# Screening crystals that contain nitrogen by mean nearest-neighbour distance

Which of 12 crystals that contain nitrogen has a mean nearest-neighbour distance of 1.7389 Å, within 0.0100 Å? We calculate the mean nearest-neighbour distance with PBEsol in GPAW 26.7.0, one candidate at a time.

Before the search begins, the mean atomic mass is known for every candidate. The table lists these values.

```
candidate           mean atomic mass (u)
SiGeSnN4 (Cm)                       39.4
Ta2MoN3 (P-6m2)                     83.3
WMo2N3 (P-6m2)                      69.6
LaSc4InN6 (C2/m)                    43.1
Sc2AlGaN4 (P4/mmm)                  30.3
TiMoN (I-4m2)                       52.6
ScN (zinc blende)                   29.5
Hf2TaNbN4 (Pmm2)                    85.9
MgSnN2 (R3m)                        42.8
ZrMoCN (R3m)                        53.3
Sc2AlN3 (I-4m2)                     26.5
KCSN (Pbcm)                         24.3
```

The choice of candidate is guided by earlier results for crystals that contain nitrogen, in which a higher mean atomic mass mostly came with a larger mean nearest-neighbour distance.

The search starts with MgSnN2, which gives 2.0434 Å. That is too high. Moving to a lower mean atomic mass, we take Sc2AlN3, whose mean atomic mass is 26.5 u. Its result is 2.0116 Å. The value lies above the target. We therefore choose a crystal with a lower mean atomic mass, namely KCSN (24.3 u), which gives 1.7329 Å. That is close enough to 1.7389 Å, and the search among the crystals is complete.